Which pressure gives AlGaIn4As6 (Cm) a lattice parameter b of 4.0983 Å, within 0.0040 Å? Runs with LDA in VASP settle this. Only 0, 1, 2, 3 and 4 GPa may be used as settings for the runs.

The first run, at 0 GPa, gives 4.1715 Å. The value so far is too high. Since pressure usually shortens the lattice parameters, the next setting to try is 2 GPa, which gives 4.1312 Å. A linear estimate from the last two runs puts the target near 3.6 GPa. We take the closest setting, 4 GPa, and obtain 4.0963 Å. This falls within the tolerance, which ends the search.